Here 12 films with (11-20) faces are screened for an ionisation energy of 4.78 eV, with a tolerance of 0.05 eV, by calculating one candidate after the other with PBE in PySCF. Before these calculations, all structures had been relaxed with PBEsol. For each candidate, the band gap is known from previous calculations and is shown below.

```
candidate,crystal structure,film,band gap (eV)
Al2CO(11-20),P-6m2,5.2 Å,1.986
SnPbSe2(11-20),R-3m,8.5 Å,0.825
AlGaPN(11-20),P3m1,3.5 Å,2.510
BiSb(11-20),R3m,6.7 Å,0.174
TlBiS2(11-20),R-3m,4.1 Å,1.870
Pb2TeS(11-20),P3m1,4.3 Å,1.123
AlIn2Sb2As(11-20),P3m1,4.4 Å,1.399
Cd2TeS(11-20),P3m1,4.3 Å,2.443
AlInP2(11-20),R3m,8.0 Å,1.481
AlIn4AsP4(11-20),R3m,8.3 Å,1.365
GeSnPCl(11-20),R3m,7.8 Å,0.454
HgSe(11-20),wurtzite,4.3 Å,1.482
```

For films with (11-20) faces, earlier results show that the ionisation energy is mostly higher where the band gap is larger, so the search follows that trend.

Starting with AlIn2Sb2As(11-20), the calculation gives 4.95 eV.

That is too high, so the next candidate should have a band gap that is smaller: Pb2TeS(11-20), with 1.123 eV. It gives 4.77 eV.

This is the crystal we were looking for, so the search stops here.